Calculations with BLYP+D3 in VASP are made for one candidate at a time to find which of 15 crystals of two elements has a volume per atom of 35.08 Å³ to within 1.00 Å³. For guidance, the mean atomic mass of each candidate is known and tabulated here.

```
candidate            mean atomic mass (u)
MgTe (wurtzite)                        76
LaTe (rock salt)                      133
NdTe (zinc blende)                    136
SiC (zinc blende)                      20
ZrO2 (Pca2_1)                          41
InTe (rock salt)                      121
CdTe (zinc blende)                    120
NiO (rock salt)                        37
CaNi2 (cubic Laves)                    52
SnO2 (rutile)                          50
Mg3Sb2 (P-3m1)                         63
CdO (rock salt)                        64
LiF (rock salt)                        13
HgS (zinc blende)                     116
TiO2 (P4_2/mnm)                        27
```

For crystals of two elements, earlier results link a higher mean atomic mass to a mostly larger volume per atom. The next candidate is chosen on that basis. Starting with MgTe, the calculated volume per atom is 33.06 Å³. This is too low, so a crystal with a higher mean atomic mass is next: HgS, with 116 u. It gives 26.26 Å³. Against the rule of thumb, the result for HgS increased the distance to the target. Mean atomic mass does not account for everything, so further candidates are calculated. Since the result is below target, LaTe is chosen for its higher mean atomic mass of 133 u. It gives 34.80 Å³. The search ends here with this crystal. Total: three runs.